This search seeks the biaxial strain in the (110) plane for which the volume per atom of Ni6SbTe2 (I4mm) equals 14.63 Å³ within 0.03 Å³. All runs are LDA calculations in VASP. Only the settings -1, 0, +1 and +2 % are available for calculation.

A first calculation at 0 % gives 14.46 Å³.

The search has so far given a value that is too low. We used the fact that stretching a crystal usually gives it more volume to choose the next setting. That setting is +1 %. The result is 14.57 Å³.

From a straight line through the last two results, the target lies at about +1.5 %. The next run is at +2 % and gives 14.72 Å³.

The settings +1 % and +2 % are neighbours among those available. The target of 14.63 Å³ lies between their results. Neither result is within the tolerance. The closer one comes from +1 %, with 14.57 Å³. A straight line between the two results reaches the target at about +1.4 %.

All runs described above are collected in the following table in chronological order.

```
strain (%)  volume per atom (Å³)
0                          14.46
1                          14.57
2                          14.72
```